Using PBEsol in GPAW, we calculate the formation energy of 10 crystals that contain tantalum one after the other until one reaches -2.697 eV/atom within 0.100 eV/atom. Each candidate comes with a known mean atomic mass, listed here.

| candidate | structure | mean atomic mass (u) |
|---|---|---|
| HfTa2O6 | I4/mmm | 70.71 |
| TaAlO4 | Pbcn | 45.32 |
| TaWCN | Pmm2 | 97.70 |
| ScTa2VO8 | Imm2 | 48.82 |
| TaNbSi4 | Amm2 | 64.37 |
| Ta6Si2Ge | P-62m | 134.94 |
| TaCo3Ru3Mo | P-4m2 | 94.61 |
| SrTaNiAs2 | I-4m2 | 95.42 |
| TiTa3 | R-3m | 147.68 |
| TaCuIr2 | P4/mmm | 157.23 |

Within crystals that contain tantalum, a crystal with a higher mean atomic mass mostly also has a higher formation energy, according to earlier results. The choice of the next candidate rests on this.

1. The first candidate is TaWCN, and its formation energy comes out as -0.752 eV/atom.
2. The value lies above the target. We therefore choose TaAlO4, with a lower mean atomic mass of 45.32 u, and obtain -2.965 eV/atom.
3. A linear estimate from the last two results places the target near a mean atomic mass of 51.66 u. We take ScTa2VO8, the closest of those left at 48.82 u, and obtain -2.903 eV/atom.
4. This result is too low, so we turn to a crystal with a higher mean atomic mass: HfTa2O6, whose mean atomic mass is 70.71 u. It gives -2.750 eV/atom.

The crystal therefore satisfies the condition, and the search stops here.